At which share of Ca replaced by Y does the lattice parameter b of CaO2 (C2/c) come to 3.5575 Å, within 0.0007 Å? Calculations with r2SCAN in the unnamed code are used to answer this. Calculations are available only at the following settings: 0, 5.56, 12.5 and 25 %.

Starting at 12.5 %, the calculation returns 3.5445 Å. The value is too low. One run does not indicate the direction, so a second run follows at 25 %, giving 3.5437 Å.

Moving in the opposite direction, the next run at 5.56 % gives 3.5505 Å, as the previous step led away from the target. The last change moved toward the target but fell short, so the next run is at 0 %, further in the same direction. It gives 3.5572 Å. The result agrees with the target of 3.5575 Å within the tolerance, so no further runs were made.

The runs described above are given in the table below in chronological order.

\begin{tabular}{lr}
\hline
share replaced (\%) & b (Å) \\
\hline
12.5 & 3.5445 \\
25 & 3.5437 \\
5.56 & 3.5505 \\
0 & 3.5572 \\
\hline
\end{tabular}